Calculations with PET-MAD-S 1.6 in UPET 0.3.1 serve to find the biaxial strain in the (10-10) plane at which the volume per atom of Re (hcp) equals 15.0 Å³ within 0.1 Å³. Calculations are available only at -3, -1.5, 0, +1.5 and +3 %.

The first run, at 0 %, gives 14.7 Å³. The result is too low, and because stretching a crystal usually gives it more volume, the search moves to +1.5 %, where the value is 15.0 Å³. The search thus ends after two runs, the target of 15.0 Å³ being met within the tolerance.